Using LDA in Quantum ESPRESSO, we determined the share of Mg replaced by Cd required for the band gap of MgSe (zinc blende) to equal 2.53 eV within 0.08 eV. Runs are available at 0, 25, 50 and 75 % and at no other settings.

The search started at 75 %, where the value obtained was 0.90 eV. The result at the limiting setting was too low, which left a single direction open for the search. The value obtained with 25 % was 1.92 eV. As the shift was in the right sense but too small, the search continued to 0 %, where the value was 2.54 eV. The result is within the tolerance, and no further runs were needed. In total the search took three runs. Interpolating the results, a value of exactly 2.53 eV would be expected at approximately 0.4 %.